We searched 11 crystals of space group Amm2 for a band gap of 4.159 eV within 0.200 eV, running revPBE in Quantum ESPRESSO 7.5 on one candidate at a time. All structures had first been relaxed with PBEsol.

Below is the mean atomic mass of each candidate, which was known before the search.

```
candidate	mean atomic mass (u)
Zr3HfO8	48.3
CoNi5Si2Ge	53.5
SrZr3Pb2O9	61.3
CoRu5Si2Ge	77.0
BaZr3Pb2O9	64.6
TiSnO3	42.9
CoPt5Si2Ge	129.2
SrCaHf2O6	58.1
SrCaZr2O6	40.6
CaZr3Pb2O9	58.1
CoPd5Si2Ge	80.0
```

Earlier results for crystals of space group Amm2 showed that those with a higher mean atomic mass mostly had a smaller band gap, and this guided the choice. We started with SrZr3Pb2O9, which gave 3.307 eV. This was too low, so the next candidate had a lower mean atomic mass: Zr3HfO8, at 48.3 u. It gave 4.198 eV. This crystal was the one sought, which ended the search.